Calculations with PBE, performed with Quantum ESPRESSO, are used to establish at which biaxial strain in the (0001) plane the band gap of In3BiO6 (R3) comes to 1.889 eV within 0.007 eV. Relaxation of the crystal structures had been carried out with PBEsol before the present calculations were made. The settings open to calculation are restricted to -1, 0, +1 and +2 %.

A value of 1.837 eV results from the first run, at 0 %.

This falls short of the target, but one run alone does not reveal how the value responds to the setting. A second run at +1 % gives 1.788 eV.

If the last two runs are joined by a straight line, the target is reached at about -1.1 %. The nearest setting that can be used is -1 %, where the value is 1.888 eV.

With 1.888 eV at -1 %, the target is met, and no further runs are needed.

A summary of every run described so far is provided below, with the runs listed in the order in which they were made.

| strain (%) | band gap (eV) |
|---|---|
| 0 | 1.837 |
| 1 | 1.788 |
| -1 | 1.888 |